At which strain along [11-20] under uniaxial stress does the volume per atom of ZrB2 (P6/mmm) reach 10.503 Å³, within 0.020 Å³? Calculations with r2SCAN in VASP answer this. Settings other than 0, +1.2, +2.4 and +3.6 % are not available.

First run: +2.4 %, with 10.462 Å³. So far the value is too low, and stretching a crystal usually gives it more volume. This points to +3.6 %, which gives 10.550 Å³. No setting meets the tolerance. The target 10.503 Å³ lies between the results for +2.4 % and +3.6 %, but neither is close enough. The nearest is +2.4 %, with 10.462 Å³. Linear interpolation reaches the target at about +3.0 %.